Problem: at which pressure does the Fermi velocity of InAg3 (Cu3Au type) reach 13.35 ×10⁵ m/s, within 0.06 ×10⁵ m/s? Calculations with PBEsol in VASP answer this. Only the following settings are available for calculation: 0, 5, 10, 15 and 20 GPa.

The first run, at 0 GPa, gives 12.21 ×10⁵ m/s. The first run lies at a limit of the range, and its result is too low. Only one direction is left. The run at 10 GPa gives 12.92 ×10⁵ m/s. From the last two runs, a straight line puts the target near 16.1 GPa. Taking the closest setting, 15 GPa, gives 13.17 ×10⁵ m/s. Fitting a straight line to the last two runs gives roughly 18.6 GPa. The closest setting is 20 GPa, where the value is 13.36 ×10⁵ m/s. The result lies within the tolerance, and the search stops here, after four runs.

All runs are summarised below, in the order of execution.

| pressure (GPa) | mean Fermi velocity (×10⁵ m/s) |
|---|---|
| 0 | 12.21 |
| 10 | 12.92 |
| 15 | 13.17 |
| 20 | 13.36 |